**Looking among crystals of space group Cmc2_1 for a set formation energy**

One at a time, 11 crystals of space group Cmc2_1 are calculated with PBE in Quantum ESPRESSO until one has a formation energy of -1.6335 eV/atom, within 0.1000 eV/atom. The table lists the volume per atom for each candidate, taken from earlier calculations.

```
candidate  volume per atom (Å³)
GaIn2N3                  14.462
ScTaO4                   13.060
Si2N2O                   12.185
Rb2S3                    32.117
SiAs2O5                  14.099
K2Se3                    31.614
GaIn2P3                  24.355
Al3AsN2                  13.763
Sc2ZrHfO7                13.304
ScIn2N3                  15.475
LaTaO4                   14.045
```

For crystals of space group Cmc2_1, earlier results link a larger volume per atom with a higher formation energy in most cases. That trend steers the choice of candidate. The search starts with Rb2S3, whose formation energy comes out at -0.8069 eV/atom. Since the value is too high, GaIn2P3 is chosen for its smaller volume per atom of 24.355 Å³. Its result is -0.2917 eV/atom. This breaks the rule of thumb, as GaIn2P3 lies further from the target. Volume per atom is not everything, so the search carries on. Since the value is too high, ScIn2N3 is chosen for its smaller volume per atom of 15.475 Å³. Its result is -0.4930 eV/atom. Above the target, so the search moves to a smaller volume per atom. Si2N2O, with 12.185 Å³, gives -1.6348 eV/atom. Having found the crystal that meets the target, the search stops after four runs.